We have 10 crystals of the Cu3Au type that contain rhodium. We want one with a formation energy of -0.7230 eV/atom, give or take 0.0300 eV/atom. Each candidate is calculated separately with SevenNet-0 in SevenNet.

Earlier calculations already give the volume per atom for each candidate. The table shows them.

| candidate | volume per atom (Å³) |
|---|---|
| CoRh3 | 13.4 |
| VRh3 | 13.9 |
| NiRh3 | 13.5 |
| Co3Rh | 11.6 |
| ZrRh3 | 15.7 |
| HfRh3 | 15.5 |
| CrRh3 | 13.8 |
| Ni3Rh | 11.8 |
| TaRh3 | 14.9 |
| ThRh3 | 17.7 |

Here is a rule of thumb for crystals of the Cu3Au type that contain rhodium. When the volume per atom is larger, the formation energy is mostly lower. Earlier results support this, and we use it to choose.

We start with Ni3Rh. The result is 0.0639 eV/atom. Above target. We go to ZrRh3, with its larger volume per atom of 15.7 Å³, and get -0.6934 eV/atom. That is close enough to the target. This crystal is the one, and it took two runs to find.